The aim is to find the biaxial strain in the (100) plane at which the mean nearest-neighbour distance of Zr3Hf3TiN7 (I4mm) reaches 2.1892 Å, within 0.0050 Å. This is determined by calculations with PET-MAD-S 1.6 in UPET 0.3.1. Calculations are available only at the following settings: -3.6, -2.4, -1.2 and 0 %.

An initial calculation at 0 % yields 2.2235 Å.

With the value too high, the relation that stretching a crystal usually moves its atoms apart determines the side on which to continue. The run at -2.4 % returns 2.1790 Å.

As the values at -2.4 % and 0 % lie on either side of the target, -1.2 % is taken as the next setting, with the result 2.2021 Å.

No available setting reproduces 2.1892 Å within the tolerance. The neighbouring settings -2.4 % and -1.2 % bracket the target, and the better of them, -2.4 %, gives 2.1790 Å. A straight line through both results reaches the target at approximately -1.9 %.